Which of 9 crystals of three elements has a band gap of 5.104 eV, within 0.100 eV? The band gap is calculated with HSE06 in VASP 6.6.1, one candidate at a time. The geometries come from an earlier relaxation with PBEsol.

The known mean atomic mass of the candidates is as follows.

| candidate | mean atomic mass (u) |
|---|---|
| GaAgO2 (R-3m) | 52.40 |
| GeSnO3 (cubic perovskite) | 47.87 |
| TaAlO4 (P-42_1m) | 45.32 |
| Pb7TeSe6 (C2/m) | 146.56 |
| Hg5PbS6 (P3m1) | 116.88 |
| Cu2SeS (P-6m2) | 59.53 |
| Cu4I3Br (P-43m) | 89.35 |
| Lu3InN4 (P4/mmm) | 86.97 |
| Ge2SnS3 (Immm) | 60.02 |

Earlier work on crystals of three elements shows a trend. A higher mean atomic mass mostly comes with a smaller band gap. The next candidate is chosen with this in mind. For Pb7TeSe6, the first candidate, the band gap is 0.754 eV. This lies below the target. We therefore try Cu2SeS, whose mean atomic mass is lower, at 59.53 u. Its result is 0.000 eV. The result for Cu2SeS moved away from the target. This goes against the rule of thumb. So the mean atomic mass is not all that counts. The search goes on. Since the result is too low, GeSnO3 comes next. Its mean atomic mass of 47.87 u is lower. The calculation gives 3.031 eV. The result is too low. We turn to a lower mean atomic mass and choose TaAlO4 (45.32 u). It yields 5.074 eV. The crystal matches the target within the tolerance. The search ends.